### Biaxial strain in the (10-10) plane as a means of setting the volume per atom of TiS (NiAs type)

At which biaxial strain in the (10-10) plane does the volume per atom of TiS (NiAs type) come to 14.73 Å³, within 0.02 Å³? This question is addressed by MACE-MPA-0 calculations performed with MACE 0.3.16. Runs are available exclusively at -2.4, -1.6, -0.8 and 0 %, and no intermediate settings were examined.

At 0 %, the first run returns 14.84 Å³. The present value is too high. Because stretching a crystal usually gives it more volume, the appropriate next setting is -0.8 %, and this yields 14.72 Å³.

The result agrees with 14.73 Å³ to within the tolerance, so the search ends here, after two runs in total. Interpolation indicates that exactly 14.73 Å³ corresponds to roughly -0.733 %.